At which biaxial strain in the (001) plane does the mean nearest-neighbour distance of Al5Ga2InN8 (P-42m) come to 1.9263 Å, within a tolerance of 0.0005 Å? This is established through calculations with PBE using VASP. Calculations can be performed only at the following settings: -1.5, -1, -0.5 and 0 %.

The search begins at 0 %, where the result is 1.9327 Å. It is known that stretching a crystal usually moves its atoms apart. As the value at this stage is too high, the search proceeds to -0.5 %, which gives 1.9297 Å.

A straight line fitted to the last two values meets the target at approximately -1.07 %. The run at -1 %, the setting closest to this estimate, returns 1.9266 Å. This agrees with the target within the tolerance, so no further calculation is required.

The complete set of runs is given in the table below, in chronological order.

| strain (%) | mean nearest-neighbour distance (Å) |
|---|---|
| 0 | 1.9327 |
| -0.5 | 1.9297 |
| -1 | 1.9266 |